We look for a Debye temperature of 633 K, within 20 K, among 11 crystals of space group R3m. Each candidate is calculated separately. The method is PET-OMat-S, the program UPET. Below is the mean nearest-neighbour distance of each candidate, as found in earlier calculations.

\begin{tabular}{lr}
\hline
candidate & mean nearest-neighbour distance (Å) \\
\hline
ZnCd3Te3Se & 2.73 \\
ZnHg3Se3S & 2.52 \\
Ti4AlCN4 & 2.11 \\
ZnAlPS & 2.34 \\
Al4As3P & 2.44 \\
Zr3HfC3N & 2.31 \\
Zn2AuPdGe2 & 2.59 \\
In7AsP6 & 2.59 \\
Mg2BeCd2Te5 & 2.72 \\
CdPb3Se2S2 & 2.95 \\
B7Sb2As2P3 & 2.05 \\
\hline
\end{tabular}

Earlier results hold a useful hint for crystals of space group R3m. Those with a larger mean nearest-neighbour distance tend to have a lower Debye temperature. So the mean nearest-neighbour distance guides the search.

First we calculate Mg2BeCd2Te5. Its Debye temperature is 179 K. The result is too low. A crystal with a smaller mean nearest-neighbour distance should help. We choose Zr3HfC3N, at 2.31 Å, and get 627 K. This is the crystal we want. It took two runs to find it.